We want the strain along [0001] under uniaxial stress at which the volume per atom of CuSnF6 (R-3) reaches 13.507 Å³, within 0.007 Å³. PBEsol calculations in VASP answer this. We restrict the search to the settings we can compute, which are -2, -1, 0, +1 and +2 %.

The first run, at −1 %, gives 13.467 Å³.

This is below the target. We do not yet know the direction, so a second run at −2 % follows. It yields 13.507 Å³. This is close enough. We end the search here.